We want the strain along [0001] under uniaxial stress that brings the minimum direct gap of LiNbS2 (P6_3/mmc) to 1.58 eV. A deviation of up to 0.01 eV is accepted. The runs use LDA, in SIESTA 5.4.2. Before these calculations, each crystal structure had been relaxed with PBEsol. Calculations can be run at -1.5, -1, -0.5 and 0 %, and at no other setting.

To begin, we take 0 %. This yields 1.64 eV.
The first setting was the outermost one available. Its value was too high. So the remaining choices all lie on one side. We try -0.5 % next and obtain 1.61 eV.
On a straight line through the last two results, the target lies at about -1.00 %. At -1 %, the nearest available setting, we get 1.57 eV.
That lies within the tolerance. The search is complete after three runs.